### Dependence of the surface energy of CoNi2Si6 (Immm) on the thickness of a film with (001) faces

Calculations with PBE, performed in VASP, are used to find the thickness of a film with (001) faces at which CoNi2Si6 (Immm) has a surface energy of 1.291 J/m², allowing a deviation of 0.001 J/m². Calculations are available only at the settings 5.7, 11.4, 17.1 and 22.9 Å.

Starting at 17.1 Å, the calculation produces 1.288 J/m². The first result falls short of the target. To learn which way the value changes, a second run is made at 22.9 Å, and it yields 1.285 J/m².

Since the previous step led away from the target, the next setting, 11.4 Å, lies on the opposite side. The result is 1.291 J/m². Since this value is within the tolerance of the target value, no further runs are needed.

All of the runs described so far are collected in the following table in the order in which they were made.

\begin{tabular}{lr}
\hline
thickness (Å) & surface energy (J/m²) \\
\hline
17.1 & 1.288 \\
22.9 & 1.285 \\
11.4 & 1.291 \\
\hline
\end{tabular}